This section determines the biaxial strain in the (010) plane at which the mean nearest-neighbour distance of IrRu3O8 (Cmmm) equals 1.985 Å to within 0.002 Å, using MACE-MPA-0 calculations in MACE. Within the present scheme, calculations are possible exclusively at -2, -1, 0, +1 and +2 %.

At 0 %, the first calculation yields 1.978 Å.
The current value is too low. It is known that stretching a crystal usually moves its atoms apart. The search therefore moves to +1 %, which yields 1.985 Å.
Since this is within the tolerance, the search terminates here, having required two runs.